## Search over shear strain between [110] and [001] for a chosen maximum zone-centre phonon frequency without LO shift of BeTe (zinc blende)

Target for BeTe (zinc blende): a maximum zone-centre phonon frequency without LO shift of 478.03 cm⁻¹, within 0.90 cm⁻¹. I vary the shear strain between [110] and [001] and calculate each setting with PBEsol in VASP. The settings available to me are 0, +2.25, +4.5 and +6.75 %, and no others.

First run at +6.75 %: 488.69 cm⁻¹. The first run already sat at an end of the available settings and gave a value that is too high. Only one direction is left to try. I took +2.25 %, which gives 477.76 cm⁻¹. That is within the tolerance, so I stop here after two runs.